## Screening crystals that contain tin by band gap

We search 11 crystals that contain tin for one with a band gap of 0.53 eV, within 0.10 eV. One candidate at a time is calculated with LDA in FLEUR MaX-R8.1. All structures had first been relaxed with r2SCAN. The properties were then calculated with another method.

The mean atomic mass is known for all candidates and is given below.

```
candidate,structure,mean atomic mass (u)
K2SnBr6,Fm-3m,75.15
Ba3HfSn2O9,P-3m1,64.79
SnPb2Te2Se,P-3m1,144.55
Nb6AlSn,Pm-3,87.89
Sn4Se3S5,R3m,72.67
Ge3SnSe4,C2/m,81.56
BaSrHfSnO6,F-43m,61.81
LiAg2Sn,P4/mmm,85.35
InAg6Sn,Pmm2,110.09
Ba2TiSnO6,Fm-3m,53.72
Cu5AgSn2,Pmm2,82.88
```

To decide which candidate to try, we use what is known about crystals that contain tin. Earlier results show that those with a higher mean atomic mass mostly have a smaller band gap. First, Cu5AgSn2 is calculated. The result is a band gap of 0.00 eV. Too low. Following the rule of thumb, we pick Sn4Se3S5, with a lower mean atomic mass of 72.67 u. The result is 0.51 eV. The result lies within the tolerance around the target, which makes this crystal the answer to the search.